### Screening crystals of space group Pmm2 that contain oxygen for a chosen Young's modulus

We now ask which of 15 crystals of space group Pmm2 that contain oxygen has a Young's modulus of 187.59 GPa, within 5.00 GPa, calculating the Young's modulus for one candidate at a time with SevenNet-l3i5 in SevenNet 0.13.0.

Each candidate's mean nearest-neighbour distance is already available from earlier calculations, and the table below sets these values out.

```
candidate    mean nearest-neighbour distance (Å)
Sr2ZrHfO6                                  2.191
Sr2ZrSnO6                                  2.202
Ba2SrZr3O9                                 2.258
BaSrZr2O6                                  2.239
TiSnPb2O6                                  2.071
Mg3Cd3Cu2O8                                2.087
BaCaZr2O6                                  2.185
SrTi2PbO6                                  1.998
Ba5SrGaBiO2                                2.940
SrCaZr2O6                                  2.150
CaTi2PbO6                                  1.974
Mg3Mn2Cd3O8                                2.184
BaHf2PbO6                                  2.203
SrZr2PbO6                                  2.170
SrZr2SnO6                                  2.144
```

Our choice is guided by earlier results for crystals of space group Pmm2 that contain oxygen, in which a larger mean nearest-neighbour distance mostly went along with a higher Young's modulus.

We start with BaCaZr2O6, whose Young's modulus comes out as 151.92 GPa. Since the value is too low, the search turns to a larger mean nearest-neighbour distance, choosing Ba2SrZr3O9 (2.258 Å). It gives 200.73 GPa. The straight line through the two most recent results reaches the target at a mean nearest-neighbour distance of about 2.238 Å. Choosing the nearest remaining crystal, BaSrZr2O6 with 2.239 Å, we find 188.04 GPa. That falls within the tolerance, so the search ends here with this crystal after three runs.